## Finding the thickness of a film with (110) faces that gives NbNO (I4_1md) the wanted electron affinity

The question is simple to state: what thickness of a film with (110) faces gives NbNO (I4_1md) an electron affinity of 4.534 eV, to within 0.001 eV? Calculations with PBEsol in VASP provide the answer. For the structures themselves I relied on a prior relaxation with PBE. I can only run the calculation at the following settings: 5.6, 7, 8.4 and 9.7 Å.

My first run is at 9.7 Å. The result is 4.697 eV. Since I began at an extreme setting and the value was too high, every remaining candidate lies on one side of it. I therefore move to 8.4 Å and obtain 4.617 eV. I am moving the right way but have not arrived yet. The next run, at 7 Å, gives 4.537 eV. The change was in the right direction, though not large enough. A run further on, at 5.6 Å, yields 4.534 eV. This is within the tolerance, so the search ends here.